At which biaxial strain in the (0001) plane does the band gap of CsLuS2 (P6_3/mmc) come to 2.133 eV, within 0.020 eV? This was determined from PBEsol calculations performed in CP2K 2026.2. Runs are available at -3, -1.5, 0, +1.5 and +3 % and at no other settings.

The first run was performed at +3 % and gave 2.177 eV. An extreme setting was used for the first run, and its value exceeded the target. The remaining candidates therefore all lay to one side of it. Moving to +1.5 % gave 2.171 eV. The last step moved in the right direction but not far enough, so the next calculation was made further on, at 0 %. It gave 2.129 eV. With this value inside the tolerance, the search was concluded.